The question is which of 11 crystals of space group Pm-3m has a volume per atom of 32.112 Å³, within 0.900 Å³. The volume per atom is calculated with r2SCAN+rVV10 in VASP 6.6.1, one candidate at a time. Already known for each candidate is the mean atomic mass, listed as follows.

| candidate | mean atomic mass (u) |
|---|---|
| TiO | 31.9 |
| Cd3HgS4 | 83.3 |
| Si3GeC4 | 25.6 |
| Ca3SbAs | 63.4 |
| Y3InO | 79.5 |
| GeSn3Se4 | 93.1 |
| LaGa6 | 79.6 |
| Fe4N | 47.5 |
| Bi | 209.0 |
| Rb3AuO | 93.9 |
| Hf3GeO8 | 61.3 |

The choice is guided by earlier results for crystals of space group Pm-3m, in which the volume per atom is mostly larger where the mean atomic mass is higher. For LaGa6, the first candidate, the volume per atom comes out as 27.777 Å³. Since the result is too low, Rb3AuO is taken next, with its higher mean atomic mass of 93.9 u. It gives 32.626 Å³. This is the crystal in question, and no further candidates need be examined.